# Matching a target band gap within crystals that contain aluminium

Goal: among 9 crystals that contain aluminium, find one whose band gap is 4.05 eV, allowing 0.20 eV either way. We run PBEsol in SIESTA for one candidate at a time. We relaxed the structures with PBE first and then ran the calculations on them. Here are the candidates with their known mean atomic mass:

```
candidate   structure  mean atomic mass (u)
TiNbAl2Pt4     P4/mmm                121.88
ZrAl2PbO6         R32                 44.84
Ti5Al2C3         R-3m                 32.93
AlGa4P5           I-4                 46.07
Mn3Al           Fm-3m                 47.95
Al3InSb2P2         Cm                 62.65
YAlO3              R3                 32.78
Al3BN4           P3m1                 18.47
Zr3TiAl3Ga         Pm                 59.03
```

To choose among the candidates, we lean on earlier results for crystals that contain aluminium. In those, a higher mean atomic mass mostly came with a smaller band gap. Our first calculation is for ZrAl2PbO6. The result is 2.15 eV. To bring the value up, we choose a crystal with a lower mean atomic mass, namely YAlO3 (32.78 u). The result is 4.15 eV. This one is close enough to 4.05 eV: YAlO3 gives 4.15 eV. That makes two runs altogether.